Using PET-MAD-S 1.6 in UPET, we calculated the mean nearest-neighbour distance of one candidate at a time, looking among 10 crystals of space group I-4 that contain sulfur for a value of 2.0708 Å within 0.0100 Å. For every candidate, the mean atomic mass had been known beforehand. The table below gave it.

```
candidate  mean atomic mass (u)
AlGaCu2S4                  44.0
MgZn4S5                    44.6
AlCu2BS4                   36.6
ZnCu2SiS4                  43.6
NaLiGa2S4                  37.2
MgCu2SnS4                  49.8
In2CuAuS4                  77.3
MgHg4S5                    98.7
MgCd4S5                    63.4
In2CuAgS4                  66.2
```

Among crystals of space group I-4 that contain sulfur, earlier results showed that the mean nearest-neighbour distance was mostly larger where the mean atomic mass was higher. The search followed this trend. We began with AlGaCu2S4 and obtained 2.2802 Å. The last value exceeded the target, so NaLiGa2S4, with its lower mean atomic mass of 37.2 u, was calculated next, giving 2.3608 Å. Against expectation, NaLiGa2S4 took the result further from the target. This showed that more than mean atomic mass was involved, and the search continued. Being too high, the result led to the choice of AlCu2BS4, a crystal with a lower mean atomic mass of 36.6 u, which yielded 2.0741 Å. This crystal met the target within the tolerance, and the search ended after three runs.